Which of 12 crystals that contain sulfur has a volume per atom of 23.34 Å³, within 0.50 Å³? To find out, we calculate the volume per atom of one candidate after another with SevenNet-l3i5+D3(BJ) in SevenNet. Known values of the mean atomic mass for the candidates are collected in this table.

| candidate | structure | mean atomic mass (u) |
|---|---|---|
| Mg5Zn3TeSeS6 | Cm | 44.8 |
| BiSb3Te4S2 | Cm | 114.9 |
| AgBiSCl2 | Cmcm | 84.0 |
| Sn2SeS3 | P3m1 | 68.8 |
| WMo3Te2SeS5 | Pm | 80.5 |
| BiSbTe2S | C2/m | 123.6 |
| SnS2 | CdI2 type | 60.9 |
| WMoS4 | P-6m2 | 68.0 |
| WMoSe2S2 | Pm | 83.6 |
| SiSbS3 | R-3 | 49.2 |
| Mg3Hg2Te3S2 | Cm | 92.1 |
| Sn3Se4S2 | Cm | 81.8 |

Earlier results for crystals that contain sulfur show that those with a higher mean atomic mass mostly have a larger volume per atom. This guides the choice of the next candidate. A first calculation, for BiSb3Te4S2, yields 28.90 Å³. That is above the target, so we choose WMoSe2S2, whose mean atomic mass of 83.6 u is lower. It gives 18.28 Å³. From a linear estimate through the last two results, the target lies near a mean atomic mass of 98.5 u. The closest remaining candidate is Mg3Hg2Te3S2, at 92.1 u, which gives 29.75 Å³. Following a straight line through the last two results, the target should lie near a mean atomic mass of 87.3 u. The closest remaining candidate, AgBiSCl2 at 84.0 u, gives 23.55 Å³. Since this is within the tolerance of the target, no further crystals need to be examined.